# Finding a crystal with a target band gap among crystals that contain arsenic

The task is to find which of 14 crystals that contain arsenic has a band gap of 2.64 eV, within 0.06 eV. The band gap is calculated for one candidate at a time with PBE0 in the unnamed plane-wave code. The relaxation of the structures was carried out with PBEsol, before the calculations reported here.

To guide the choice, here is the mean atomic mass of every candidate, known before the search.

```
candidate     structure  mean atomic mass (u)
In2AsP               Pm                 83.88
Al6Sb3As2P         P3m1                 59.00
Al5GaAs6           Pmm2                 54.51
Ga2AsP               Pm                 61.34
GaInAs2           P-4m2                 83.60
Ga2InAs3           P3m1                 79.84
InAs        zinc blende                 94.87
Ga3In2As5         I-4m2                 81.34
Ga5AsP4             R3m                 54.74
AlIn5As3P3           Pm                 76.56
MgSiAs2           I-42d                 50.56
Ga3As2P            P3m1                 65.00
GaInAs2            P3m1                 83.60
Al3SbAs2           P3m1                 58.76
```

For crystals that contain arsenic, earlier results suggest that the band gap is mostly smaller when the mean atomic mass is higher. The choice of candidates follows this trend.

The first candidate is GaInAs2 (P3m1), and its band gap comes out as 1.14 eV. Too low, so we choose a lower mean atomic mass. The next candidate is Al5GaAs6 (54.51 u), which gives 2.75 eV. A linear estimate based on the last two results points to a mean atomic mass of about 56.50 u. The nearest candidate still available is Ga5AsP4, with 54.74 u. It gives 2.69 eV. Its result is within the tolerance, so the search stops here with this crystal as the answer.